A search was made for the pressure at which the lattice parameter c of AlB2N3 (P6_3/mmc) equals 18.915 Å to within 0.100 Å, using PBE+D3(BJ) as implemented in VASP. Calculations are available only at 0, 1.5, 3 and 6 GPa, so the search is confined to these settings.

Starting at 0 GPa, the calculation gives 20.406 Å. It is known that pressure usually shortens the lattice parameters. As the result so far was too high, the search continued with 3 GPa, yielding 18.872 Å.

That result falls within the tolerance, which brought the search to an end. The runs suggest, on interpolation, that exactly 18.915 Å is reached at about 2.92 GPa.